Among 13 crystals that contain copper, one with a maximum zone-centre phonon frequency without LO shift of 113 cm⁻¹ within 8 cm⁻¹ is sought. The calculations use HSE06 in the unnamed code, one candidate at a time. From earlier calculations, mean nearest-neighbour distance is already known for each candidate:

| candidate | structure | mean nearest-neighbour distance (Å) |
|---|---|---|
| CaCuAs | P6_3/mmc | 2.658 |
| NiCuPdSb | Pmmm | 2.649 |
| SrCuGe3 | I4mm | 2.657 |
| InCuSe2 | R-3m | 2.716 |
| TiCu | P4/nmm | 2.594 |
| Cu2Ru | CdI2 type | 2.580 |
| Zr3Al3Cu2Pt | P-62m | 2.614 |
| AlGaCu2Te4 | I-4 | 2.609 |
| NiCu4Sn | C2 | 2.576 |
| Cu3Sn | Pmmn | 2.660 |
| AlCu2BS4 | I-4 | 2.074 |
| La2CuAu | P4/mmm | 3.227 |
| InCuSn | half-Heusler | 2.768 |

Guiding the choice is a rule from earlier results for crystals that contain copper: as mean nearest-neighbour distance rises, maximum zone-centre phonon frequency without LO shift mostly falls. For the first candidate, NiCuPdSb, the maximum zone-centre phonon frequency without LO shift comes out at 212 cm⁻¹. Too high. Next is InCuSn, whose mean nearest-neighbour distance of 2.768 Å is larger, with a result of 142 cm⁻¹. Since the result is too high, La2CuAu is chosen next for its larger mean nearest-neighbour distance of 3.227 Å, and it gives 113 cm⁻¹. Being within the tolerance, this crystal concludes the search.